### Selection from films with (11-20) faces by electron affinity

Calculations with PBEsol in SIESTA are performed on one candidate at a time to find which of 13 films with (11-20) faces has an electron affinity of 1.979 eV, within 0.060 eV.

As a starting point, the band gap of each candidate, as determined in earlier calculations, is shown below.

| candidate | crystal structure | film | band gap (eV) |
|---|---|---|---|
| CaZn2Sb2(11-20) | P-3m1 | 4.4 Å | 1.47 |
| Mg4TeS3(11-20) | P3m1 | 8.3 Å | 2.65 |
| GaCuTe2(11-20) | R-3m | 4.0 Å | 1.15 |
| AlGaSbP(11-20) | P3m1 | 8.2 Å | 1.21 |
| Ga2InSb3(11-20) | P3m1 | 4.4 Å | 1.11 |
| In2SbP(11-20) | P3m1 | 6.6 Å | 0.67 |
| GaIn4As4P(11-20) | R3m | 4.2 Å | 1.66 |
| Bi(11-20) | R-3m | 6.9 Å | 0.21 |
| PtTeSe(11-20) | P3m1 | 3.9 Å | 0.20 |
| SnC(11-20) | wurtzite | 5.3 Å, H-capped | 3.00 |
| BaNiO3(11-20) | P6_3mc | 11.2 Å | 0.54 |
| Li3N(11-20) | P6/mmm | 12.6 Å | 0.65 |
| CaZn2SbAs(11-20) | P3m1 | 6.4 Å | 0.74 |

Earlier results for films with (11-20) faces show that those with a larger band gap mostly have a smaller electron affinity. This trend was used to guide the choice of candidates.

The first candidate is Ga2InSb3(11-20), for which an electron affinity of 3.648 eV is obtained. This result is too high, so a crystal with a larger band gap is taken next: Mg4TeS3(11-20), with a band gap of 2.65 eV. It gives 2.985 eV. To lower the result, a crystal with a larger band gap is selected: SnC(11-20) (3.00 eV). Its calculation yields 1.976 eV. This crystal is therefore the one that was sought, and the search was concluded after three runs.